The aim was a mean nearest-neighbour distance of 2.058 Å for ZrB2 (P6/mmm), within 0.001 Å, by adjusting the pressure. All runs were r2SCAN calculations in the unnamed code. The set-up only allows runs at 0, 2.5, 5 and 10 GPa, so I can't check any intermediate values.

I started at 0 GPa, which gave 2.069 Å. So far the value had come out too high. As pressure usually brings the atoms closer together, the sensible next step was 2.5 GPa, and that run gave 2.062 Å. A straight line through the last two runs reaches the target at about 3.9 GPa. The nearest available setting is 5 GPa, which gave 2.055 Å. So the search ends without a match. The target, 2.058 Å, falls between the results for the neighbouring settings 2.5 GPa and 5 GPa, and neither is within the tolerance. The closest result is 2.055 Å, for 5 GPa. On a straight line between the two, the target would be met at about 3.9 GPa.

The table below gathers all of those runs, in the order they were made.

| pressure (GPa) | mean nearest-neighbour distance (Å) |
|---|---|
| 0 | 2.069 |
| 2.5 | 2.062 |
| 5 | 2.055 |